In-plane stress of MgSiO3 (C2/c) as a function of biaxial strain in the (001) plane

Calculations with VASP 6.6.1 at the PW91 level are used to find the biaxial strain in the (001) plane at which MgSiO3 (C2/c) has an in-plane stress of 4.32 GPa ± 0.50 GPa. The data set contains runs at -3, -1.5, +1.5 and +3 % and at no other settings.

At −1.5 %, the first calculation yields −2.82 GPa. +3 % is chosen next. The value so far is too low, and more stretching needs more tensile stress. The run with +3 % gives 4.53 GPa. The result matches 4.32 GPa within the tolerance. The search ends after two runs.